The question is which of 11 crystals of space group Pmm2 that contain tin reaches a mean nearest-neighbour distance of 2.9094 Å, within 0.0300 Å. We answer it by calculating one candidate after the other with r2SCAN in VASP 6.6.1. For every candidate the mean atomic mass is known beforehand, and we list it below.

| candidate | mean atomic mass (u) |
|---|---|
| Ag5PdSn2 | 110.40 |
| AlNi2Cu3AgSn | 70.20 |
| Au5PdSn2 | 166.09 |
| AgAu2Sn | 155.13 |
| Cu5PdSn2 | 82.70 |
| TaGeSnC | 96.08 |
| CuAuPdSn | 121.41 |
| ZrAg5Sn2 | 108.50 |
| NiCu5Sn2 | 76.73 |
| MgSnP2C2 | 38.16 |
| Ni2Cu3AgSn2 | 81.66 |

We let earlier results for crystals of space group Pmm2 that contain tin guide the choice. In those, a higher mean atomic mass mostly came with a larger mean nearest-neighbour distance.

First we calculate Cu5PdSn2 and find 2.6433 Å. We fall short of the target, so the next candidate is CuAuPdSn, with a higher mean atomic mass of 121.41 u. Its result is 2.7536 Å. This is too low, so we turn to a crystal with a higher mean atomic mass: AgAu2Sn, whose mean atomic mass is 155.13 u. It gives 2.9201 Å. This is the crystal we were looking for, and the search ends here after three runs.